### Finding the biaxial strain in the (111) plane that gives GaAl3As4 (P-43m) a chosen minimum direct gap

Target: a minimum direct gap of 0.407 eV for GaAl3As4 (P-43m), within 0.030 eV. The setting to vary is the biaxial strain in the (111) plane. All runs use PBEsol+D3(BJ) in Quantum ESPRESSO. Relaxation of the structures was done first, with PBE. The search is limited to 0, +1.5, +3 and +4.5 %. Runs cannot be made at any other setting.

At 0 %, the first calculation gives 1.048 eV. No setting lies past the one used first. That first value was too high. The search can therefore move in one direction only. It moves to +3 %, which gives 0.595 eV.

A linear estimate from the last two runs points to about +4.2 %. The closest setting that can be used is +4.5 %. The result there is 0.407 eV. This lies within the tolerance. The search took three runs.